## The defect formation energy of point defects in crystals that contain vanadium and the search for a prescribed value

Among 8 point defects in crystals that contain vanadium, a crystal is sought whose defect formation energy is -1.0 eV, to within 0.2 eV. For this purpose the defect formation energy is calculated candidate by candidate with PBE using VASP 6.6.1. For each candidate, the maximum shift of a host atom has already been calculated. The values are given below.

| candidate | crystal structure | defect | max. shift of a host atom (Å) |
|---|---|---|---|
| VWN2 | P6_3/mmc | W vacancy, cell of 31 atoms | 0.1 |
| V6PtSi | Pm-3 | Pt vacancy, cell of 31 atoms | 0.1 |
| Ta3VO8 | Cmmm | Ta vacancy (site 2 of 2), cell of 23 atoms | 0.3 |
| LuVFeO4 | R3m | Fe vacancy, cell of 27 atoms | 0.3 |
| VInSi2O8 | I-4m2 | Si vacancy (site 1 of 2), cell of 35 atoms | 0.7 |
| Cs3ScV2O8 | P-3m1 | O vacancy (2-fold site), cell of 27 atoms | 0.2 |
| BaNb2V2O11 | R-3m | Li interstitial, cell of 33 atoms | 0.1 |
| VCo2MoSi2 | P-4m2 | V-on-Mo antisite, cell of 24 atoms | 0.0 |

The choice is guided by a trend seen in earlier results for point defects in crystals that contain vanadium: among them, a larger maximum shift of a host atom mostly goes with a higher defect formation energy.

The first candidate is the Ta vacancy in Ta3VO8, for which a defect formation energy of 2.9 eV is obtained. The value is too high. The next candidate is therefore the Pt vacancy in V6PtSi, whose maximum shift of a host atom is smaller, at 0.1 Å, and for which 4.5 eV is obtained. The result for the Pt vacancy in V6PtSi moved away from the target, contrary to the rule of thumb, so the maximum shift of a host atom evidently does not account for everything. The search is continued. To lower the result, a crystal with a smaller maximum shift of a host atom is required, and the V-on-Mo antisite in VCo2MoSi2, with 0.0 Å, is selected. It gives -1.1 eV. With this, the crystal that was sought has been found.